Of 9 crystals that contain silicon, the one whose minimum direct gap equals 5.7 eV to within 0.2 eV is to be identified. Calculations are done singly, with SCAN using GPAW 26.7.0. Structural relaxation was carried out separately, with PBEsol, before the present calculations.

The mean atomic mass of each candidate, known beforehand, is given in the table below.

| candidate | structure | mean atomic mass (u) |
|---|---|---|
| SiSn | R-3m | 73.4 |
| SnSiO4 | Cmmm | 35.1 |
| SiSn | wurtzite | 73.4 |
| ZrHfSi2O8 | I-4m2 | 37.8 |
| SiGe7 | C2/m | 67.1 |
| Si3N4 | P6_3/m | 20.0 |
| Si2N2O | Cmc2_1 | 20.0 |
| SiC | zinc blende | 20.0 |
| Si2GeSnSe8 | P2 | 73.3 |

Among crystals that contain silicon, a higher mean atomic mass has in earlier results mostly gone with a smaller minimum direct gap, and the selection is made accordingly.

The search began with SiSn (wurtzite). Its minimum direct gap came out as 0.4 eV.

Too low. Following the rule of thumb, Si2N2O was chosen next for its lower mean atomic mass of 20.0 u, and it gave 5.5 eV.

The result matches the target of 5.7 eV, so this is the crystal that was looked for. The search took two runs.